The search covers 8 point defects in crystals that contain tantalum. The goal is a change in volume per atom of 0.255 % within 0.040 %, calculated for each candidate in turn with PET-MAD-S 1.6 in UPET 0.3.1. Earlier calculations give the distance to the site's neighbours for every candidate. We collect these values in the following table.

| candidate | crystal structure | defect | mean distance to neighbours (Å) |
|---|---|---|---|
| TiTa2Nb2N5 | C2/m | 20% O | 2.33 |
| TaVC2 | R-3m | W-doped, cell of 28 atoms | 2.18 |
| ZrTaC2 | R-3m | Ti-doped, cell of 28 atoms | 2.24 |
| Zr3Ta2C5 | R-3m | Na-doped, cell of 30 atoms | 2.43 |
| Ta3NbO8 | P4/mmm | Sc-doped, cell of 48 atoms | 2.21 |
| TaMoCN | P3m1 | 25% O | 2.28 |
| TaC | zinc blende | N-doped, cell of 32 atoms | 2.08 |
| TaP | I4_1md | 10% Nb | 2.54 |

The choice follows a trend from earlier results for point defects in crystals that contain tantalum. Where the distance to the site's neighbours is larger, the change in volume per atom is mostly larger as well. The search begins with Sc-doped Ta3NbO8. The calculation yields a change in volume per atom of 0.172 %. Since the value falls short of the target, Ti-doped ZrTaC2 comes next, with a larger distance to the site's neighbours of 2.24 Å. It gives -0.562 %. Ti-doped ZrTaC2 goes against the rule of thumb and takes the value further from the target. Clearly the distance to the site's neighbours alone does not decide, and you carry on. To raise the value, you take Na-doped Zr3Ta2C5, with a larger distance to the site's neighbours (2.43 Å), and obtain 0.132 %. Too low, so you choose TaP with 10% Nb, whose distance to the site's neighbours is larger at 2.54 Å. The calculation gives 0.247 %. That matches the target of 0.255 %, and the search ends after four runs.